Calculations with rVV10 in the unnamed plane-wave code are used to find at which pressure the lattice parameter a of ScPbPBr2 (P-6m2) comes to 4.2277 Å, within 0.0070 Å. The choice of setting is limited to 0, 1.5, 3 and 4.5 GPa.

The search begins at 0 GPa, which gives 4.2833 Å. So far the value is too high. We know that pressure usually shortens the lattice parameters. The search therefore moves to 3 GPa and obtains 4.1875 Å. From a straight line through the last two points, the target lies at about 1.7 GPa. The run at 1.5 GPa gives 4.2313 Å. This value is within the tolerance of the target. The search took three runs in total.

Table of all runs, in the order carried out:

```
pressure (GPa)   a (Å)
0               4.2833
3               4.1875
1.5             4.2313
```